We look for a longitudinal speed of sound of 4.3 km/s, to within 0.1 km/s, among 12 crystals of two elements, calculating the candidates one by one with PET-OMAD-S in UPET 0.3.1. The mean atomic mass of each candidate is already known and is listed below.

| candidate | structure | mean atomic mass (u) |
|---|---|---|
| Be5Co | F-43m | 17.33 |
| Zr3Al | Pm-3n | 75.16 |
| BeCu | CsCl type | 36.28 |
| Ge3Pb | P3m1 | 106.27 |
| OsP4 | P2_1/c | 62.83 |
| GaP | wurtzite | 50.35 |
| P2Se | I4_1/amd | 46.97 |
| GeTe | NiAs type | 100.11 |
| CdSe | rock salt | 95.69 |
| ScP | rock salt | 37.97 |
| HfS2 | P2_1/c | 80.87 |
| CaCl2 | Pbcn | 36.99 |

Previous results for crystals of two elements point to a simple trend, in which those with a higher mean atomic mass mostly have a lower longitudinal speed of sound. The choice of candidates follows this trend.

We start with ScP, which gives 7.2 km/s.

That is too high, so next comes a crystal with a higher mean atomic mass: HfS2, whose mean atomic mass is 80.87 u. It gives 4.3 km/s.

Its value matches the target of 4.3 km/s within the tolerance, so this is the crystal the search was meant to find.